### The biaxial strain in its plane at which Sc4CCl4O (single layer) reaches the wanted film height

To find the biaxial strain in its plane at which Sc4CCl4O (single layer) has a film height of 5.753 Å (within 0.004 Å), I did a series of PET-MAD-S 1.6 runs with UPET 0.3.1. We can run at 0, +0.75, +1.5 and +3 %, but not at anything in between or beyond those.

A first calculation at +1.5 % came out at 5.732 Å. This falls short of the target. With only one point it is unclear in which direction to move, so the next run was at +3 %, which gave 5.692 Å. Going by a straight line through the two most recent runs, the target should lie near +0.71 %. I used the nearest available setting, +0.75 %, which gave 5.752 Å. That falls within the tolerance, so no further runs were needed.